Which biaxial strain in the (110) plane brings Si2GeSn (P-4m2) to the wanted minimum optical phonon frequency

The question was at which biaxial strain in the (110) plane the minimum optical phonon frequency of Si2GeSn (P-4m2) reaches 31.65 cm⁻¹, within 0.50 cm⁻¹. I answered it with GFN1-xTB calculations in tblite. Keep in mind that the calculations can only be done at -1, -0.5, 0, +0.5 and +1 %.

First I tried 0 % and got 38.73 cm⁻¹. Too high, but with only one run I couldn't tell which way to move. A second run at -0.5 % gave 34.66 cm⁻¹.

A linear estimate from the last two runs gives about -0.87 %. Running at -1 %, the nearest setting available, gave 31.61 cm⁻¹. This lands close enough to the target of 31.65 cm⁻¹, and the search ended after three runs.